Biaxial strain in the (0001) plane required for a target density in MgZn3O4 (P3m1)

The biaxial strain in the (0001) plane at which the density of MgZn3O4 (P3m1) reaches 4.84 g/cm³, within 0.01 g/cm³, is sought by calculations with PET-OMat-S+D3(BJ) in UPET. The available settings are limited to -2, -1, 0, +1 and +2 %.

A value of 4.89 g/cm³ results from the initial run at 0 %. The value obtained so far is too high. Since stretching a crystal usually lowers its density, +1 % was run next, and 4.84 g/cm³ was obtained. This is within the tolerance, and the search ends after two runs.